**Biaxial strain in the (001) plane needed for a target volume per atom in Ba2ZrSnO6 (Fm-3m)**

Target: a volume per atom of 14.61 Å³ for Ba2ZrSnO6 (Fm-3m), within 0.03 Å³. Setting varied: biaxial strain in the (001) plane. Method: rigid-ion Morse in LAMMPS 22 Jul 2025. Values are available at -1, 0, +1 and +2 %. Other settings have no entries.

The first run, at 0 %, gives 14.40 Å³. The last value was too low. It is known that stretching a crystal usually gives it more volume. The next run therefore uses +2 %, and the result is 14.81 Å³. By a straight line through the last two points, the target lies at about +1.0 %. Nearest setting: +1 %. Result: 14.60 Å³. That is within the tolerance. In total the search took three runs.

The following table gives every run in order.

\begin{tabular}{lr}
\hline
strain (\%) & volume per atom (Å³) \\
\hline
0 & 14.40 \\
2 & 14.81 \\
1 & 14.60 \\
\hline
\end{tabular}